Dependence of the maximum zone-centre phonon frequency without LO shift of SiGe (wurtzite) on the biaxial strain in the (0001) plane

At what biaxial strain in the (0001) plane does the maximum zone-centre phonon frequency without LO shift of SiGe (wurtzite) come to 442 cm⁻¹, within 1 cm⁻¹? To find out, calculations were run with Tersoff in LAMMPS. Calculations are available only at the settings 0, +1, +2 and +3 %.

The initial run is made at 0 % and gives 447 cm⁻¹. First run: extreme setting, value too high. Only the settings on one side remain, so +1 % comes next. Result: 442 cm⁻¹. This is close enough to the target of 442 cm⁻¹, and the search stops.